# Which strain along [100] under uniaxial stress gives TaCd2N3 (C2/m) the volume per atom we want?

Using HSE06 in the unnamed plane-wave code, I look for the strain along [100] under uniaxial stress at which the volume per atom of TaCd2N3 (C2/m) equals 12.54 Å³, within 0.01 Å³. I can only run the calculations at 0, +0.8, +1.6 and +2.4 %, so the answer must be picked from these settings.

At 0 %, the first result is 12.51 Å³. The current result is too low. I use the fact that stretching a crystal usually gives it more volume to choose the side, and run +0.8 %. The result is 12.55 Å³. That is close enough to 12.54 Å³, and the search ends.